Among 15 crystals that contain manganese, which one reaches a maximum zone-centre phonon frequency without LO shift of 537.30 cm⁻¹, within 20.00 cm⁻¹? We calculate the maximum zone-centre phonon frequency without LO shift with PBEsol in the unnamed plane-wave code, candidate by candidate. Earlier calculations give the mean nearest-neighbour distance of each candidate. The table lists these values.

```
candidate   structure  mean nearest-neighbour distance (Å)
MnFeB2         Pmn2_1                                 1.96
MnGaInTe4         I-4                                 2.67
MnGaNiRh         Pmmm                                 2.54
MnAl2Si      P6_3/mmc                                 2.45
MnNi2P        Heusler                                 2.43
ThMn2Si2       I4/mmm                                 2.50
Mn4Co3Ni       P4/mmm                                 2.44
MnRu        CsCl type                                 2.55
MnSnO3            R-3                                 2.06
Mn2FeAs6C6      P-31m                                 1.86
Li2MnN2         P-3m1                                 1.93
HfVMn2        Heusler                                 2.58
Sr2MnInO5F       Pmmm                                 2.08
MnCoRuSi        F-43m                                 2.48
Mg2MnZnO4        P4mm                                 2.11
```

Earlier results for crystals that contain manganese show a trend. Those with a larger mean nearest-neighbour distance mostly have a lower maximum zone-centre phonon frequency without LO shift. We use this to guide the choice.

We calculate MnRu first. Its maximum zone-centre phonon frequency without LO shift is 230.11 cm⁻¹. The result is too low. Mg2MnZnO4 has a smaller mean nearest-neighbour distance, namely 2.11 Å. It comes out at 547.21 cm⁻¹. This is the crystal we wanted. No further candidates are needed.